### Locating a crystal with a given elastic constant C11 among crystals that contain phosphorus

In this exercise, the elastic constant C11 of 10 crystals that contain phosphorus is calculated one candidate at a time, using SevenNet-l3i5 in SevenNet, until one comes within 6.0 GPa of 132.3 GPa.

Earlier calculations give the formation energy of each candidate, as listed in the table below.

```
candidate    structure  formation energy (eV/atom)
CuGeP2           I-42d                     -0.0714
Al3Ga2In2P7      I-4m2                     -0.4589
ReMoP2           P-3m1                     -0.4208
YPO4          I4_1/amd                     -3.0254
In3AsP2          I-4m2                     -0.2300
AlGa3Sb3P         P3m1                     -0.1614
GaInP2            P3m1                     -0.2886
Ga4Sb2AsP          R3m                     -0.2172
ScAlP2          P4/mmm                     -0.8424
NbP             I4_1md                     -1.0077
```

Among crystals that contain phosphorus, a higher formation energy has mostly gone with a lower elastic constant C11 in earlier results. This helps us decide which candidate to try. First, In3AsP2 is calculated, giving an elastic constant C11 of 96.2 GPa. Since the value is too low, we try Al3Ga2In2P7, whose formation energy is lower at -0.4589 eV/atom. The result is 130.0 GPa. This crystal meets the requirement, so no further candidates need to be checked.